At what pressure does the lattice parameter a of ScAlO3 (R3c) reach 5.092 Å, to within 0.002 Å? We answer this with calculations using PBE in VASP 6.6.1. The choice is restricted to 0, 2.5, 5 and 7.5 GPa, since these are the only settings at which a run can be made.

The search opens with a run at 7.5 GPa, which gives 5.063 Å. So far the value is too low. Physics gives a clear hint here: pressure usually shortens the lattice parameters. Following that hint, we move to 2.5 GPa and obtain 5.093 Å. That is close enough to the target of 5.092 Å, so we stop.